## Dependence of the transverse strain of SrHfO3 (I4/mcm) on strain along [110] under uniaxial stress

The aim was to find the strain along [110] under uniaxial stress that brings the transverse strain of SrHfO3 (I4/mcm) to -0.14 %, within 0.03 %. The calculations used PET-MAD-S 1.6 in UPET. No setting other than -1.5, -0.75, +0.75 and +1.5 % is accessible to the calculations.

The initial run at +1.5 % resulted in -0.26 %.

So far the result is too low. It is known that a crystal that is stretched in one direction usually shrinks across it. The search therefore moves to +0.75 %. There the value is -0.13 %.

This lies within the tolerance of the target value. No further runs are needed.

An interpolation between the runs places the exact value of -0.14 % at about +0.808 %.